# Which of the crystals that contain lithium has the wanted transverse speed of sound

Among 10 crystals that contain lithium, we look for one with a transverse speed of sound of 5.635 km/s, within 0.070 km/s. Each candidate is calculated in turn with PBEsol in VASP. For every candidate, the mean atomic mass is known in advance:

| candidate | mean atomic mass (u) |
|---|---|
| Li2HgI4 (P-42m) | 103.15 |
| Li3Cu (Cu3Au type) | 21.09 |
| Li2CdSiS4 (I-42m) | 35.33 |
| Li4BrN (R-3m) | 20.28 |
| LiAlO2 (R-3m) | 16.48 |
| NaLi2Rh3O6 (C2/m) | 36.80 |
| Li2Ag2BrCl3 (R3m) | 51.98 |
| Li2GaIr (F-43m) | 68.96 |
| LiTaO3 (R-3) | 47.18 |
| SrLi2GeS4 (I-42m) | 37.80 |

The choice of candidate follows a pattern seen earlier for crystals that contain lithium. Where the mean atomic mass is higher, the transverse speed of sound is mostly lower. Starting with SrLi2GeS4, we obtain a transverse speed of sound of 2.839 km/s. This is too low, so a crystal with a lower mean atomic mass is next: LiAlO2, with 16.48 u. It gives 5.673 km/s. That settles the search: this crystal is the one wanted.